Finding the thickness of a film with (100) faces at which HfSi4C5 (I-4) reaches a target surface energy

Using the unnamed code with r2SCAN, the search determines the thickness of a film with (100) faces at which the surface energy of HfSi4C5 (I-4) equals 3.80 J/m², within a tolerance of 0.01 J/m². The available settings are 3.5, 7.1, 10.6 and 14.1 Å, and runs at any other setting are not possible.

The first run, at 7.1 Å, gives 3.71 J/m². Because the result is too low and one run cannot tell which way to go, 10.6 Å is tried as a second setting, giving 3.78 J/m². The last step moved the value in the right direction but not far enough, so the next run goes further, to 14.1 Å, and gives 3.80 J/m². This meets the target of 3.80 J/m²: at 14.1 Å the value is 3.80 J/m², after three runs in total.

Taken together, the runs described in this section are summarised below in the order in which they were made.

```
thickness (Å)  surface energy (J/m²)
7.1                             3.71
10.6                            3.78
14.1                            3.80
```